Using PBEsol+D3 in SIESTA, I calculated the mean nearest-neighbour distance for one candidate at a time, to find which of 10 crystals that contain oxygen reaches 1.379 Å within 0.040 Å.

For all candidates the mean atomic mass was already available, as follows:

\begin{tabular}{lrr}
\hline
candidate & structure & mean atomic mass (u) \\
\hline
CO2 & P3\_121 & 15 \\
Ba2GeO4 & I4/mmm & 59 \\
Ca3SnO & Pm-3m & 51 \\
MgAl2O4 & spinel & 20 \\
AlGaO3 & R-3 & 29 \\
Mg5ZnO6 & C2/m & 24 \\
K3AuO & Pm-3m & 66 \\
NaAgCO3 & P6\_3/mmc & 32 \\
Mg3Zn3Se5O & R32 & 57 \\
Ca2ZnCl2O2 & I4/mmm & 35 \\
\hline
\end{tabular}

For crystals that contain oxygen, earlier results indicate that the mean nearest-neighbour distance is mostly larger where the mean atomic mass is higher. The choice of candidates followed this.

The first candidate was Ba2GeO4, for which the mean nearest-neighbour distance came out as 2.154 Å. As the value was too high, I moved to Mg5ZnO6, whose mean atomic mass of 24 u is lower. It gave 2.100 Å. This value is too high. A lower mean atomic mass was called for, so I chose CO2, at 15 u, which gave 1.399 Å. This is the crystal sought. The search took three runs in total.